The mean nearest-neighbour distance of TaN (WC type) as a function of strain along [0001] under uniaxial stress

This brief looks for the strain along [0001] under uniaxial stress at which TaN (WC type) has a mean nearest-neighbour distance of 2.237 Å, to within 0.001 Å. The calculations use PBE and are run with VASP 6.6.1. For reference, the available settings are 0, +1.2, +2.4 and +3.6 %, and no others.

At +3.6 %, the first calculation yields 2.265 Å. A value that is too high calls for a change of setting, and stretching a crystal usually moves its atoms apart. The next choice is +2.4 %, with a result of 2.255 Å. A linear estimate from the last two runs puts the target near +0.2 %. The closest setting that can be used is 0 %, and it gives 2.238 Å. The value is now close enough to 2.237 Å, and the search ends after three runs.